Problem: at which share of Nb replaced by Au does the density of Nb (bcc) reach 18.1 g/cm³, within 0.5 g/cm³? Calculations with MACE-MPA-0 in MACE answer this. Results can be obtained for 0, 25, 50, 75 and 100 %, and for no other settings.

At 50 %, the first run gives 13.0 g/cm³.

One run cannot tell which way raises the value, so the next is at 75 %. It gives 15.8 g/cm³.

By a linear estimate from the last two runs, the target lies near 96 %. The closest setting available, 100 %, gives 18.0 g/cm³.

The search therefore ends here, after three runs, with a result close enough to 18.1 g/cm³.

For reference, here are all the runs in the sequence in which they were made.

| share replaced (%) | density (g/cm³) |
|---|---|
| 50 | 13.0 |
| 75 | 15.8 |
| 100 | 18.0 |